**A search among crystals of space group R-3 for a crystal with a given shear modulus**

Aim of this experiment: find, among 9 crystals of space group R-3, one with a shear modulus of 75.6 GPa (tolerance 2.0 GPa). Method: LDA in the unnamed plane-wave code, one candidate after the other. The table below lists the mean nearest-neighbour distance of each candidate, known from earlier calculations.

```
candidate  mean nearest-neighbour distance (Å)
TeSO6                                     1.69
MgSnO3                                    2.02
ScAlO3                                    1.90
MgGeO3                                    1.88
ScInO3                                    2.05
ScGaO3                                    1.95
MgTiO3                                    1.88
YScO3                                     2.08
MgSiO3                                    1.80
```

For crystals of space group R-3, earlier results indicate that the shear modulus is mostly lower when the mean nearest-neighbour distance is larger. The next candidate is chosen with this in mind.

We start with YScO3 and obtain a shear modulus of 72.6 GPa.

The result is below the target. We therefore choose a candidate with a smaller mean nearest-neighbour distance, namely MgSnO3 (2.02 Å), and obtain 83.6 GPa.

A straight line through the last two results puts the target at a mean nearest-neighbour distance of about 2.06 Å. Of the remaining candidates, ScInO3 (2.05 Å) comes nearest. It gives 76.0 GPa.

Hence this crystal is the one we set out to find, and the search ends.